Target: a volume per atom of 11.714 Å³ for HfNbC2 (P4/mmm), within 0.030 Å³. Setting: biaxial strain in the (100) plane. Method: PBE in VASP. Calculations are available only at -1.6, -0.8, 0, +0.8 and +1.6 %.

At 0 %, the result is 11.852 Å³.

So far the value is too high. The next setting is -0.8 %, chosen because stretching a crystal usually gives it more volume. It gives 11.716 Å³.

The result lies within the tolerance. The search ends after two runs.